This search looks for the strain along [100] under uniaxial stress that gives Si3SnC4 (Amm2) a volume per atom of 11.571 Å³, with a tolerance of 0.010 Å³. All runs use r2SCAN in VASP. Runs are available only at -1.6, -0.8, 0, +0.8 and +1.6 %.

The search starts at -0.8 %, which gives 11.633 Å³. It is known that stretching a crystal usually gives it more volume. The value so far being too high, -1.6 % was chosen next and gave 11.570 Å³.

The value is close enough to the target, so no further run is needed. The search took two runs. The runs, interpolated, put exactly 11.571 Å³ at about -1.587 %.